We wanted to find the biaxial strain in the (001) plane at which the mean nearest-neighbour distance of Na2FeO3 (Cmc2_1) came to 1.9373 Å, within 0.0007 Å, and answered this with PBEsol calculations in VASP. The available settings were -0.5, 0, +0.5 and +1 %, and no calculations were made between or beyond them.

We began at +0.5 % and obtained 1.9328 Å. Given a value that was too low, and given that stretching a crystal usually moves its atoms apart, the search moved to +1 %. The calculation returned 1.9375 Å. This fell within the tolerance, so the search was complete after two runs.